Target: a volume per atom of 16.2 Å³ ± 0.1 Å³ for Au3Pd3Sn2 (Pmm2). Runs with r2SCAN in VASP vary the pressure until the target is met. Runs are possible only at 0, 4, 8 and 12 GPa.

The first run, at 0 GPa, gives 17.4 Å³.

The current result is too high. It is known that pressure lowers the volume per atom. This points to 4 GPa, which gives 17.0 Å³.

The last two runs, joined by a straight line, point to about 12.0 GPa. The next run, at 12 GPa, the nearest available setting, gives 16.2 Å³.

The run at 12 GPa gives 16.2 Å³, close enough to 16.2 Å³. That ends the search after three runs.